This entry looks for a longitudinal speed of sound of 6.620 km/s, to within 0.100 km/s, among 13 crystals that contain niobium, calculating one candidate at a time with PET-OMAD-S in UPET.

Volumes per atom for each candidate, from earlier calculations:

| candidate | volume per atom (Å³) |
|---|---|
| Nb2Ru3MoSi3 (Amm2) | 14.217 |
| TiNbB4 (P6/mmm) | 8.725 |
| Ti2NbRu3 (Cmmm) | 14.603 |
| Nb6IrSn (Pm-3) | 17.407 |
| Nb6BC3 (Amm2) | 11.882 |
| NbSiC2 (P3m1) | 12.171 |
| Ta3NbSe6 (Pm) | 19.434 |
| TiNb2Al9 (C2/m) | 15.637 |
| Hf2Ta2NbC5 (Imm2) | 11.416 |
| Zr2NbCN2 (I4mm) | 11.626 |
| TaNbW2O8 (Cmm2) | 11.416 |
| TaNbP2 (Cm) | 15.513 |
| Nb2FeRuSb2 (P-4m2) | 18.095 |

Guiding the choice: in earlier results for crystals that contain niobium, those with a larger volume per atom mostly had a lower longitudinal speed of sound. For TaNbP2, the first candidate, the calculated longitudinal speed of sound is 5.991 km/s. With the value too low, Nb2Ru3MoSi3 comes next for its smaller volume per atom of 14.217 Å³, and it gives 6.622 km/s. That matches the target within tolerance, and the search ends with this crystal.